One at a time, candidates from 15 crystals of space group R-3 are calculated with HSE06 in VASP until one shows a minimum direct gap of 0.96 eV, within 0.20 eV. Before these calculations, the structures were relaxed with r2SCAN.

The following table gives the known mean atomic mass of every candidate.

| candidate | mean atomic mass (u) |
|---|---|
| MgSiSe3 | 58 |
| ZrZnO3 | 41 |
| RbAlC2O6 | 23 |
| La2O3 | 65 |
| MgSnSe3 | 76 |
| Li2TaNbO6 | 38 |
| CrGeO3 | 35 |
| TiZnF6 | 28 |
| ZrMnO3 | 39 |
| CsAlC2O6 | 28 |
| Li3SbS3 | 34 |
| KAlC2O6 | 19 |
| TaNbH2O6 | 37 |
| Al3GaO6 | 25 |
| YSc2AlO6 | 30 |

Previous results for crystals of space group R-3 show mean atomic mass and minimum direct gap mostly moving in opposite directions, those with a higher mean atomic mass having a smaller minimum direct gap. This guides the selection.

TiZnF6 is taken first, with a result of 6.43 eV.

The value exceeds the target, so the search moves to a higher mean atomic mass, taking MgSnSe3 (76 u). Its result is 1.09 eV.

It is thus the crystal that was looked for.